The search covers 11 crystals that contain potassium, and ends when a candidate with an effective electron mass of 0.450 mₑ, within 0.040 mₑ, is found. Each SCAN calculation is done in VASP 6.6.1. For reference, the table below lists the minimum direct gap of every candidate from previous calculations.

| candidate | structure | minimum direct gap (eV) |
|---|---|---|
| KCdHCO3 | P-6m2 | 1.9 |
| KScZr2O6 | Amm2 | 4.2 |
| KInF4 | I-4m2 | 4.8 |
| KMnSb | P4/nmm | 1.1 |
| KCdCO3F | P-6m2 | 2.6 |
| KLaTi2O6 | Amm2 | 2.6 |
| KLaHf2O6 | Amm2 | 4.3 |
| KAgCl2 | P-3m1 | 3.2 |
| KAlSiO4 | P6_3 | 5.3 |
| KAgI2 | P-3m1 | 2.9 |
| KHf2BiO6 | Pmm2 | 3.8 |

Among crystals that contain potassium, a larger minimum direct gap has mostly gone with a larger effective electron mass in earlier results. The search uses this to pick the next candidate.

1. First, KCdHCO3 is calculated: 0.364 mₑ.
2. Since this lies below the target, the next candidate is KCdCO3F, with a larger minimum direct gap of 2.6 eV. It gives 0.432 mₑ.

This is the crystal that matches 0.450 mₑ, so the search finishes here.